# Screening of crystals of space group P1 by transverse speed of sound

Among 10 crystals of space group P1, a crystal with a transverse speed of sound within 0.030 km/s of 2.339 km/s is sought. Each candidate is calculated in turn with Stillinger-Weber, using LAMMPS 22 Jul 2025. The mean nearest-neighbour distance of each candidate, known from earlier calculations, is listed below.

| candidate | mean nearest-neighbour distance (Å) |
|---|---|
| ZnCd2Hg3Te6 | 2.74 |
| Zn2CdHg3Te6 | 2.70 |
| Zn4Hg5Te6S3 | 2.56 |
| Zn12Te10SeS | 2.55 |
| ZnCdHgTe3 | 2.70 |
| Zn4TeSe2S | 2.44 |
| Zn3Cd8HgSe10S2 | 2.52 |
| ZnCd4HgSe5S | 2.53 |
| Cd4TeSeS2 | 2.57 |
| Cd5Hg3Te6SeS | 2.69 |

For crystals of space group P1, earlier results indicate that the transverse speed of sound is mostly lower where the mean nearest-neighbour distance is larger. The choice of candidates follows this. For the first candidate, Zn12Te10SeS, the transverse speed of sound comes out as 2.106 km/s. This lies below the target. With its smaller mean nearest-neighbour distance of 2.52 Å, Zn3Cd8HgSe10S2 is calculated next and gives 2.340 km/s. The search ends with Zn3Cd8HgSe10S2, whose value of 2.340 km/s meets the target after two runs.